# Target volume per atom of GaSb (zinc blende): search over the pressure

At which pressure does GaSb (zinc blende) reach a volume per atom of 28.0 Å³, within 0.1 Å³? This is answered with MS2 calculations in GPAW 26.7.0. Only the settings 0, 1, 2, 3 and 4 GPa are available for calculation.

Run 1 is at 0 GPa and gives 28.5 Å³. The search has so far given a value that is too high. We used the fact that pressure lowers the volume per atom to choose the next setting. That setting is 1 GPa. The result is 28.0 Å³. With 28.0 Å³, the run at 1 GPa meets the target of 28.0 Å³. The search used two runs.